The minimum direct gap of BP (wurtzite) is to be brought to 1.72 eV, within 0.02 eV, by adjusting the thickness of a film with (10-10) faces. Each run is an rSCAN calculation in GPAW. The crystal structures had previously been relaxed with PBEsol. Results can be obtained at 8.3, 11, 13.8 and 16.5 Å and at no other setting.

The search begins at 13.8 Å, which gives 1.65 eV. The result lies below the target. To learn which way to go, a second calculation is made at 8.3 Å, giving 1.94 eV.

The results at 8.3 Å and 13.8 Å lie on either side of the target. A run at the intermediate setting 11 Å gives 1.71 eV. That result lies within the tolerance, and the search is complete.